The question for Si3N4 (P31c) is at which biaxial strain in the (0001) plane its band gap reaches 5.00 eV, within 0.03 eV. We answer it with PBEsol calculations in the unnamed plane-wave code. Keep in mind that the calculations can only be done at -3.6, -2.4, -1.2 and 0 %.

Our first run is at 0 %. It comes out at 4.55 eV.

The starting run used an end-of-range setting, and the result undershot. Only one side is left to try, so -2.4 % comes next, with a result of 4.98 eV.

This one is within tolerance. -2.4 % gives 4.98 eV against a target of 5.00 eV, found in two runs.